Effect of strain along [0001] under uniaxial stress on the minimum direct gap of AlGaO3 (R3c)

This section determines, by PBEsol calculations in Quantum ESPRESSO, the strain along [0001] under uniaxial stress for which the minimum direct gap of AlGaO3 (R3c) is 3.912 eV, within 0.005 eV. The setting can take only the values -0.5, 0, +0.5 and +1 %, and no others are available for calculation.

A first calculation at −0.5 % gives a value of 4.012 eV. At the limit of the range the value obtained was higher than required. The search therefore moves inward to 0 %, for which the calculation gives 3.981 eV. The straight line through the two most recent points crosses the target at about +1.11 %. A run at +1 %, the nearest available setting, gives 3.912 eV. As this is within the tolerance of the target value, no further runs were made. The search required three runs.